Among 15 crystals of space group C2/m, which one has a band gap of 0.668 eV, to within 0.070 eV? Each candidate is calculated in turn with LDA, using CP2K 2026.2. Each crystal structure was first relaxed with PBEsol, and the calculations were then performed on the relaxed structures. The mean atomic mass needs no calculation, as it is known for all candidates. It is shown in the table below.

```
candidate    mean atomic mass (u)
Fe3Ni2                      56.98
Mn2SeS                      55.23
La2AlFeO6                   45.66
MnFe2                       55.54
Sc4InN5                     36.47
Si                          28.09
V2MnO6                      28.09
CrH12IN4Cl2                 15.90
In3Ag2                     112.04
Y5InN6                      53.62
ZrTiN2                      41.78
Sc4AlInN6                   33.81
Sc2Al2InN5                  32.87
YSc2Al2N5                   30.28
Al2Cu                       39.17
```

To guide the choice, we rely on earlier results for crystals of space group C2/m: where the mean atomic mass is higher, the band gap is mostly smaller. Our first candidate, Y5InN6, gives 0.502 eV. This is too low, so the next candidate should have a lower mean atomic mass: ZrTiN2, with 41.78 u. It gives 0.000 eV. The result for ZrTiN2 moved away from the target, against the rule of thumb, so the mean atomic mass is not all that matters. The search continues. Since the value is too low, we try CrH12IN4Cl2, whose mean atomic mass is lower at 15.90 u. The result is 2.082 eV. From a straight line through the two most recent results, we need a mean atomic mass of about 33.48 u. Sc4AlInN6, with 33.81 u, is the closest of the remaining candidates and gives 0.842 eV. A linear estimate from the last two results suggests a mean atomic mass of about 36.32 u. Among those left, Sc4InN5 is nearest, with 36.47 u. Its result is 0.643 eV. Sc4InN5 meets the target with 0.643 eV, after five runs.